We want to find the biaxial strain in the (0001) plane that brings the volume per atom of GeSnO4 (P-3m1) to 12.03 Å³, within 0.03 Å³. The volume per atom is calculated with LDA, using the unnamed code. Runs are possible at -2, -1, 0, +1 and +2 % and at no other setting.

At 0 %, the first calculation gives 11.95 Å³. With the result too low, the choice of the next setting follows from the fact that stretching a crystal usually gives it more volume. Running +2 % gives 12.22 Å³. From the last two runs, a linear estimate places the target near +0.6 %. The run at +1 %, the nearest available setting, gives 12.09 Å³. Between 0 % and +1 %, two adjacent settings, the result passes through 12.03 Å³, yet neither setting lands within the tolerance. The closest result is 12.09 Å³, from +1 %. A linear estimate places 12.03 Å³ at roughly +0.6 %.